Which of 12 crystals of four elements reaches a formation energy of -2.2930 eV/atom, within 0.1000 eV/atom? To answer this, I computed the formation energy of one candidate at a time with PBEsol in GPAW 26.7.0.

The table below gives the known mean atomic mass of every candidate.

| candidate | structure | mean atomic mass (u) |
|---|---|---|
| LaTi2BiO6 | Pmm2 | 54 |
| KYTi2O6 | P4/mmm | 32 |
| AgAsSeS | P2_1/m | 73 |
| CuAgIrRu | P3m1 | 116 |
| Al2In2SeS5 | C2 | 52 |
| Ba2ScTaO6 | P4/mmm | 60 |
| Cs2Sn2Br3Cl3 | P4mm | 85 |
| Ni3Pt2RuSi3 | Amm2 | 84 |
| Na2Li2TeSe | R3m | 44 |
| Bi2Sb2Te3Se3 | C2/m | 128 |
| Cd2Pb3Te4Se | Cm | 144 |
| SiGePbC | R3m | 80 |

I chose candidates using a trend seen in earlier results for crystals of four elements: those with a higher mean atomic mass mostly also have a higher formation energy.

My first calculation was for AgAsSeS, giving -0.0911 eV/atom.

That is too high. Moving to a lower mean atomic mass, I calculated Na2Li2TeSe, whose mean atomic mass is 44 u, and found -0.9891 eV/atom.

Since the result is above the target, the next candidate was KYTi2O6, with a lower mean atomic mass of 32 u. This gave -3.0665 eV/atom.

The search did not yield a crystal with the target value of -2.2930 eV/atom. From the trend in my results and the rule I followed, the mean atomic mass of such a crystal should lie between 32 u and 44 u, but no candidate that I have not yet computed falls there. The closest was KYTi2O6, with -3.0665 eV/atom.